### Step by step: matching a target band gap among crystals with the cubic perovskite structure

Our goal is a crystal with a band gap of 2.4 eV, within 0.1 eV, chosen from 10 crystals with the cubic perovskite structure. The calculations use PBE in Quantum ESPRESSO, and we run them for one candidate at a time.

For each candidate, the formation energy is already known from earlier calculations. The table that follows lists them.

```
candidate  formation energy (eV/atom)
PbTiO3                        −2.2694
CsNbO3                        −2.2553
RbMnF3                        −2.5742
KCuCl3                        −1.1228
CaLiF3                        −3.3581
CsHgCl3                       −1.2005
GaFeO3                        −0.8482
KBiO3                         −1.0566
MgTaO3                        −2.2279
LaLuO3                        −3.2024
```

When we choose among the candidates, a pattern from earlier results helps. In crystals with the cubic perovskite structure, those with a higher formation energy mostly have a smaller band gap.

1. The first candidate is KCuCl3. Its band gap comes out as 0.0 eV.
2. Since the value is too low, a crystal with a lower formation energy is chosen next. This is MgTaO3, with −2.2279 eV/atom, and it gives 0.0 eV.
3. Too low. So the next pick has a lower formation energy. CaLiF3, with −3.3581 eV/atom, gives 6.5 eV.
4. The last two results define a straight line, and that line meets the target at a formation energy of about −2.6452 eV/atom. Of the remaining candidates, RbMnF3, with −2.5742 eV/atom, is the best match. It gives 1.6 eV.
5. Too low, so next comes LaLuO3 with a lower formation energy of −3.2024 eV/atom, giving 2.4 eV.

This matches the target of 2.4 eV, so this crystal is the one we were looking for. The search took five runs.